# Finding the share of Zn replaced by Fe that gives ZnS (wurtzite) a chosen gap between filled and empty levels

We look for the share of Zn replaced by Fe that brings the gap between filled and empty levels of ZnS (wurtzite) to 3.19 eV within 0.04 eV, using HSE06 in VASP 6.6.1. The calculations start from structures already relaxed with PBE. Only 0, 5.56, 12.5 and 25 % are available as settings for the runs.

We start at 12.5 % and obtain 2.95 eV. The value is too low. A single run cannot show the direction, so a second run at 25 % follows and gives 0.00 eV. The direction is wrong. At 0 %, on the other side, we obtain 3.30 eV. The target lies between the results at 0 % and 12.5 %, so we run at 5.56 %, between them. It gives 3.20 eV. The result meets the target 3.19 eV within the tolerance, and we stop here after four runs. Interpolation between the runs puts exactly 3.19 eV at about 5.84 %.